**Crystals that contain titanium: matching a target shear modulus**

The task is to find which of 11 crystals that contain titanium has a shear modulus of 68.87 GPa, within 6.00 GPa. The shear modulus is calculated for one candidate at a time, with PET-MAD-S 1.6 in UPET. For each candidate, the formation energy is known from previous calculations. The table collects these values.

```
candidate           formation energy (eV/atom)
ZrTiSiGe (Pm)                            -0.79
Hf2Ti3Mo3N8 (Pm)                         -1.35
TiNbAl6 (C2/m)                           -0.46
Zr2HfTiSi4 (Pm)                          -0.89
TiWGe2 (Pmm2)                            -0.11
HfTiMo2N4 (P2/m)                         -1.11
Zr2TiIn (P4/mmm)                         -0.18
HfTiZn2Cu4Se8 (C2)                       -0.73
Ti2GeSnC2 (P3m1)                          0.12
TiRu2Mo (P4/mmm)                         -0.32
Hf3Ti2MoN6 (P-62m)                       -1.68
```

Earlier results cover crystals that contain titanium. In them, a lower shear modulus usually accompanies a higher formation energy. That trend guides which candidate comes next.

A first calculation for Hf2Ti3Mo3N8 gives 117.92 GPa.

The result is above the target. So a crystal with a higher formation energy comes next: Zr2HfTiSi4, at -0.89 eV/atom. It yields 90.94 GPa.

The last two results suggest, on a straight line, a formation energy of about -0.51 eV/atom. The nearest candidate still open is TiNbAl6 (-0.46 eV/atom). Its result is 92.25 GPa.

With TiNbAl6, the result drifted away from the target. So the formation energy is only a rough guide. The search goes on. With the result above the target, Zr2TiIn follows, having a formation energy of -0.18 eV/atom, which is higher. Its result is 33.28 GPa.

A linear estimate from the last two results points to a formation energy near -0.35 eV/atom. The closest candidate left is TiRu2Mo, with -0.32 eV/atom. Its result is 72.31 GPa.

That is the crystal looked for. No further candidates are needed.